This section follows a search through 12 crystals that contain germanium for a minimum direct gap of 1.048 eV, with a tolerance of 0.200 eV, where each candidate was calculated in turn with LAK in VASP 6.6.1. Each structure entered these calculations after a prior relaxation with PBE.

The mean atomic mass, already known for each candidate, is listed in the following table.

```json
[
  {"candidate": "ZrTi2GeO8 (Imm2)", "mean atomic mass (u)": 32.3},
  {"candidate": "Si3Ge (R-3m)", "mean atomic mass (u)": 39.2},
  {"candidate": "SiGeSn2 (P3m1)", "mean atomic mass (u)": 84.5},
  {"candidate": "Si4Ge5Sn (R3m)", "mean atomic mass (u)": 59.4},
  {"candidate": "SiGeO4 (Pmma)", "mean atomic mass (u)": 27.5},
  {"candidate": "SiGeO4 (P2_1/c)", "mean atomic mass (u)": 27.5},
  {"candidate": "Si2GeN4 (P2_1/m)", "mean atomic mass (u)": 26.4},
  {"candidate": "SiGe (Pmma)", "mean atomic mass (u)": 50.4},
  {"candidate": "Zr2GeO6 (C222)", "mean atomic mass (u)": 39.0},
  {"candidate": "Si3Ge2C5 (P3m1)", "mean atomic mass (u)": 29.0},
  {"candidate": "GeSe2 (I-42d)", "mean atomic mass (u)": 76.9},
  {"candidate": "Ge2SeS (R-3m)", "mean atomic mass (u)": 64.1}
]
```

Since earlier results for crystals that contain germanium mostly pair a higher mean atomic mass with a smaller minimum direct gap, candidates were chosen with this in mind.

For Ge2SeS, the first candidate, the calculated minimum direct gap is 0.224 eV. The value is too low, which points to a crystal with a lower mean atomic mass, and SiGe, whose mean atomic mass is 50.4 u, yields 0.971 eV. This is the crystal that was sought, and the search ends here.